At which strain along [010] under uniaxial stress does the volume per atom of SiGe2SnO8 (Cmmm) reach 10.011 Å³ within 0.010 Å³? Determined by calculations with MACE-MPA-0 in MACE. Calculations can be run at -1.6, -0.8, 0, +0.8 and +1.6 % and at no other settings.

At 0 %: 9.944 Å³.

It is known that stretching a crystal usually gives it more volume. With the value too low, this favours +0.8 %, which gives 10.009 Å³. That matches 10.011 Å³ within tolerance, and the search stops here, after two runs.